The aim of this search is to find which of 10 crystals of space group R-3m has an elastic constant C44 of 165.9 GPa, within 4.0 GPa. The elastic constant C44 is calculated with PET-OMAD-S+D3(BJ) in UPET 0.3.1 for one candidate at a time.

Earlier calculations give the volume per atom for each candidate, as shown in the following table.

```
candidate  volume per atom (Å³)
SiGe5N8                   9.481
ScGaN2                   10.051
ScInN2                   11.557
Sb2S3                    22.322
YScAl2N4                 10.225
YSc6N7                   11.287
Sc6GaN7                  10.604
LaOF                     16.031
YInN2                    13.042
GaInN2                   10.770
```

Among crystals of space group R-3m, earlier results show that those with a larger volume per atom mostly have a lower elastic constant C44. This trend guided the choice of candidates.

Starting with Sb2S3, the calculated elastic constant C44 is 33.2 GPa. The value falls short of the target, and the search therefore moves to a smaller volume per atom. For ScGaN2, with a volume per atom of 10.051 Å³, the result is 87.0 GPa. As this is below the target, the next candidate is SiGe5N8, whose volume per atom of 9.481 Å³ is smaller. Its calculation yields 167.3 GPa. This meets the target: SiGe5N8 has a value of 167.3 GPa, close enough to 165.9 GPa, found after three runs.